## Share of Al replaced by In as a route to a target density in AlN (wurtzite)

For AlN (wurtzite), we seek the share of Al replaced by In at which the density comes to 6.6 g/cm³ within 0.2 g/cm³, using RPBE calculations in Quantum ESPRESSO. Calculations are available only at 0, 25, 50, 75 and 100 %, so the answer must be chosen from these settings.

The first run, at 0 %, gives 3.2 g/cm³. A value below the target at the extreme first setting leaves only the settings on one side. Of these, 50 % comes next and yields 5.2 g/cm³. A linear estimate places the target at about 85 %. At 75 %, the nearest available setting, the result is 6.0 g/cm³. The last two points, joined by a straight line, meet the target at roughly 94 %. The closest available setting is 100 %, with a result of 6.5 g/cm³. This agrees with the target of 6.6 g/cm³ within the tolerance, so the search ends after four runs.